For AlIr (CsCl type), the pressure that gives a maximum zone-centre phonon frequency without LO shift of 301.72 cm⁻¹, within 2.00 cm⁻¹, is sought with MACE-MPA-0 calculations in MACE. Available settings for runs: 0, 4, 8, 12 and 16 GPa, and none in between.

The first run, at 0 GPa, gives 255.96 cm⁻¹. The first run sat at the edge of the settings and fell short. Only one side is left to try. 8 GPa comes next and yields 283.48 cm⁻¹.

On a straight line through the last two points, the target lies at about 13.3 GPa. A run at the nearest setting, 12 GPa, gives 295.61 cm⁻¹. The last step went the right way but not far enough. At 16 GPa, further on, the result is 306.65 cm⁻¹. The search ends without a match. The target of 301.72 cm⁻¹ falls between the results for 12 GPa and 16 GPa, both outside tolerance. 16 GPa comes closest with 306.65 cm⁻¹, and linear interpolation puts the target at about 14.2 GPa.